### Locating the biaxial strain in the (110) plane at which BaSr2Nb3O9 (P4/mmm) reached the desired density

For BaSr2Nb3O9 (P4/mmm), the aim was to find the biaxial strain in the (110) plane at which the density came to 6.03 g/cm³, to within 0.01 g/cm³. This was done by calculations with r2SCAN, using VASP. Calculations could be performed at 0, +0.8, +1.6 and +2.4 %, and at these settings alone.

The value obtained in the first run, at 0 %, was 6.09 g/cm³. So far the result had been too high. It is known that stretching a crystal usually lowers its density. The search therefore moved to +1.6 %, and this gave 5.98 g/cm³. A straight line through the two most recent runs met the target at roughly +0.87 %. Since +0.8 % was the nearest available setting, it was taken next. It gave 6.03 g/cm³. The result was therefore close enough to the target of 6.03 g/cm³, and no further runs were made.